This search looks for the shear strain between [100] and [010] at which the mean nearest-neighbour distance of Ni2PdPtGe4 (Pm) comes to 2.357 Å, within 0.001 Å. Each run uses LDA in VASP. Only the values 0, +1.5, +3 and +4.5 % can be sampled in the calculations.

At 0 %, the first run gives 2.369 Å. Run one used the outermost setting, and the value came out too high. The remaining settings are all on one side. The search moved to +3 %. This run gave 2.363 Å. The last step went the right way but not far enough. The next run is at +4.5 %, further on, and gives 2.357 Å. This meets the target of 2.357 Å within the tolerance. The search ends.